# Tuning the mean nearest-neighbour distance of Sc4Al2CuIr (R-3m) by biaxial strain in the (0001) plane

At what biaxial strain in the (0001) plane is the mean nearest-neighbour distance of Sc4Al2CuIr (R-3m) equal to 2.820 Å, within 0.003 Å? We answer with SevenNet-0 runs in SevenNet. We may compute the crystal at -1, -0.5, 0, +0.5 and +1 % and at no other setting.

We begin at −0.5 % and obtain 2.846 Å.

Too high. A single run does not tell the direction, so we try +0.5 % as well and get 2.818 Å.

The result meets the target 2.820 Å within the tolerance, so no further run is needed.

By interpolating between runs, the value 2.820 Å itself falls at about +0.429 %.